We want to find the strain along [111] under uniaxial stress at which GeFe2O4 (spinel) has a transverse strain of -0.31 %, give or take 0.06 %. The runs use CHGNet 0.3.0 in the chgnet package. The set of settings that can be run is fixed to -1.6, -0.8, +0.8 and +1.6 %.

We start at -0.8 % and get 0.33 %. The current result is too high. It is known that a crystal that is stretched in one direction usually shrinks across it, so the search continues with +1.6 %. This gives -0.58 %.

The last two results, joined by a straight line, point to about +0.89 %. Running at the nearest available setting, +0.8 %, gives -0.30 %. Since the value is within the tolerance, the workflow stops at this point.

Here is the full list of runs described above, from first to last.

```
strain (%),transverse strain (%)
-0.8,0.33
1.6,-0.58
0.8,-0.30
```